Matching a desired effective electron mass across crystals that contain oxygen

To find a crystal among 10 crystals that contain oxygen with an effective electron mass of 0.178 mₑ (within 0.020 mₑ), candidates were calculated one after another at the rev-vdW-DF2 level using CP2K 2026.2. The geometries were taken from earlier relaxations performed with PBE. Table entries below give the minimum direct gap of each candidate as known from earlier calculations.

```
candidate     structure  minimum direct gap (eV)
Sr2TiSnO6          P4/m                    2.855
Sr2TiSnO6          I4/m                    2.768
In2Si2O7           C2/m                    2.585
SiGe3O8            C2/m                    1.853
Ge3SnO8            C2/m                    0.914
KLiTa2O6             R3                    2.636
Lu2Si2O7           C2/m                    4.624
Sc2GaInCd2O8       C2/m                    1.825
SiSbAsO7           P6_3                    2.143
HfO2             Pca2_1                    4.627
```

The choice among the candidates is guided by earlier results for crystals that contain oxygen, in which a larger minimum direct gap mostly came with a larger effective electron mass. For the first candidate, Sr2TiSnO6 (I4/m), the calculation gives 0.555 mₑ. As the result is too high, SiGe3O8 was taken next because of its smaller minimum direct gap, 1.853 eV, and it gives 0.258 mₑ. A linear estimate from the last two results places the target near a minimum direct gap of 1.607 eV. The closest remaining candidate is Sc2GaInCd2O8, with 1.825 eV. It gives 0.249 mₑ. With the result above the target, we turned to Ge3SnO8, whose minimum direct gap of 0.914 eV is smaller, and found 0.180 mₑ. This crystal is therefore the one that was looked for, and the search ends after four runs.